Which of 17 crystals of two elements has a mean nearest-neighbour distance of 2.396 Å, within 0.030 Å? We calculate the mean nearest-neighbour distance for one candidate at a time. Each run uses r2SCAN+rVV10 in VASP 6.6.1.

The following table gives the known mean atomic mass of every candidate.

```
candidate    structure  mean atomic mass (u)
TaMo3            Fm-3m                   117
GaN        zinc blende                    42
V2O3              R-3c                    30
CuO             P4/nmm                    40
BP            P6_3/mmc                    21
HfS2            P2_1/m                    81
Ge3Sn            P-3m1                    84
Si3Sn            P-4m2                    51
MoS2               R3m                    53
SiGe             I-4m2                    50
GeSn         rock salt                    96
SiGe3            P-3m1                    61
ZrV2       cubic Laves                    64
SnS               Cmcm                    75
WMo          CsCl type                   140
GeSn       zinc blende                    96
NbO2            rutile                    42
```

Among crystals of two elements, a higher mean atomic mass mostly goes with a larger mean nearest-neighbour distance. This is known from earlier results. It guides the choice of candidates. The first candidate is SnS. Its mean nearest-neighbour distance comes out as 2.575 Å. We are above the target. Next is SiGe3, with a lower mean atomic mass of 61 u. Its result is 2.405 Å. This crystal meets the tolerance. The search ends after two runs.